Which of 9 films that contain oxygen has an electron affinity of 4.33 eV, within 0.10 eV? Candidates are calculated one after another with r2SCAN, run in VASP 6.6.1. Known band gap of the candidates, from previous calculations:

| candidate | crystal structure | film | band gap (eV) |
|---|---|---|---|
| ZnO(100) | P4_2/mnm | 11.0 Å | 1.4 |
| Bi2SeO2(101) | I4/mmm | 11.1 Å | 1.8 |
| PbSO3(010) | P2_1/m | 5.3 Å | 3.8 |
| HfWO4(100) | P4/nmm | 3.5 Å | 0.3 |
| LiNbO3(11-20) | R3c | 7.7 Å | 3.3 |
| TaNO(001) | P2_1/c | 5.2 Å | 2.2 |
| CaLaAlO4(100) | I4mm | 5.6 Å | 2.5 |
| SrZrO3(001) | Pnma | 11.5 Å | 4.2 |
| YPO4(110) | I4_1/amd | 9.7 Å | 5.4 |

The choice was guided by earlier results for films that contain oxygen: where the band gap is larger, the electron affinity is mostly smaller.

The first candidate is LiNbO3(11-20), with an electron affinity of 4.19 eV. Since the last value falls short of the target, a candidate with a smaller band gap is chosen. CaLaAlO4(100) (2.5 eV) gives 1.56 eV. The rule of thumb fails for CaLaAlO4(100): its result lies further from the target. The band gap therefore does not decide alone. More candidates follow. Since the last value falls short of the target, a candidate with a smaller band gap is chosen. ZnO(100) (1.4 eV) gives 4.34 eV. With this, a crystal matching the target of 4.33 eV is identified. The search ends here.